### Searching among crystals that contain silicon for a given minimum direct gap

The search concerns 12 crystals that contain silicon. The aim is to find one with a minimum direct gap of 1.3 eV ± 0.2 eV, calculating the candidates one at a time with PBE+U in SIESTA.

Values of the mean nearest-neighbour distance from earlier calculations are given below for all candidates.

| candidate | mean nearest-neighbour distance (Å) |
|---|---|
| SiCO4 (I-4) | 1.4443 |
| TiSiO4 (Cmcm) | 1.6892 |
| ZrSi3O8 (P3m1) | 1.6554 |
| Si2GeO6 (C2) | 1.6606 |
| SiCO4 (F-43m) | 1.4191 |
| TiSiO4 (Cmmm) | 1.8465 |
| SiGeO4 (Cmmm) | 1.8326 |
| Mg2SiO4 (spinel) | 1.8054 |
| ZrSiO4 (Cmmm) | 1.8735 |
| TiSi2SnO8 (Immm) | 1.8555 |
| Si2GeSnO8 (Immm) | 1.8507 |
| SiO2 (P3_121) | 1.6388 |

Previous results for crystals that contain silicon relate the two properties. Those with a larger mean nearest-neighbour distance mostly have a smaller minimum direct gap, and this directs the choice.

For the first candidate, ZrSi3O8, the calculated minimum direct gap is 4.8 eV. This is too high, so a crystal with a larger mean nearest-neighbour distance is next: ZrSiO4, with 1.8735 Å. It gives 1.3 eV. The target was 1.3 eV. This crystal meets it within the tolerance, so the search stops here.